## Volume per atom among crystals of space group Pm-3n

Which of 9 crystals of space group Pm-3n has a volume per atom of 17.29 Å³, within a tolerance of 0.10 Å³? To answer this, the volume per atom is computed for each candidate in turn with PW91 in SIESTA 5.4.2.

Each candidate's mean atomic mass has been determined previously and is shown below.

| candidate | mean atomic mass (u) |
|---|---|
| MgO | 20 |
| V3Si | 45 |
| Ta3Si | 143 |
| TaMo3 | 117 |
| Nb3Sn | 99 |
| Mo3Si | 79 |
| Nb3Si | 77 |
| TaNb3 | 115 |
| Nb3Ge | 88 |

In crystals of space group Pm-3n, a higher mean atomic mass has usually been associated with a larger volume per atom. This observation, limited to crystals of space group Pm-3n, guides the order in which candidates are examined. Starting with Nb3Si, the calculated volume per atom amounts to 16.81 Å³. Because this value is below the target, the next calculation concerns Nb3Ge, whose mean atomic mass is higher, at 88 u. It returns 17.32 Å³. This crystal thus satisfies the condition of the search, which ends here.